Finding the thickness of a film with (100) faces that gives NbGeSb (P4/nmm) a target density of states near the Fermi level

Using PBE in GPAW, the thickness of a film with (100) faces was adjusted from run to run to bring the density of states near the Fermi level of NbGeSb (P4/nmm) to 0.89 states/eV per atom, within 0.02 states/eV per atom. Structures were taken as relaxed with PBEsol prior to the calculations reported here. The available settings are limited to 3.7, 5.5, 7.4 and 9.2 Å.

A first calculation at 9.2 Å returns 0.66 states/eV per atom. An undershoot at the very first run, which used the outermost setting, leaves a single direction open. Moving one step in that direction, to 7.4 Å, gives 0.78 states/eV per atom. Still short of the target, though heading the right way. Continuing to 5.5 Å gives 0.90 states/eV per atom. This meets the target within the tolerance, and the search finished after three runs.